The task is to find the biaxial strain in its plane at which Sn3Se5S (single layer) has a mean nearest-neighbour distance of 2.6706 Å, to within 0.0020 Å. Calculations with PBE, run in GPAW, are used for this. The setting can take only the values -1, 0, +1 and +2 %, and each run uses one of these.

A first calculation at +1 % gives 2.6930 Å.

Result so far: too high. Physical basis for the next step: stretching a crystal usually moves its atoms apart. Next setting: 0 %, giving 2.6825 Å.

A straight line through the last two runs reaches the target at about −1.1 %. The nearest available setting is −1 %, which gives 2.6720 Å.

The answer is therefore −1 %, which gives 2.6720 Å. The search required three runs.